Question: at which share of Cl replaced by Br does the mean nearest-neighbour distance of TiCl4 (C2/c) reach 2.41 Å, within 0.01 Å? Calculations with PBE+D3(BJ) in VASP 6.6.1 answer it. Runs are available only at 0, 25, 50, 75 and 100 %.

Starting at 25 % gives 2.29 Å. The result is too low. One point does not give a direction. So the next run is at 50 %, giving 2.34 Å. A linear estimate from the last two runs puts the target at about 85 %. The next run is at 75 %, the nearest setting. Result: 2.39 Å.

The last step went the right way, but not far enough. The next run is at 100 %, further on. It gives 2.42 Å. This is within the tolerance. The search ends. For exactly 2.41 Å, interpolation between runs gives about 91.7 %.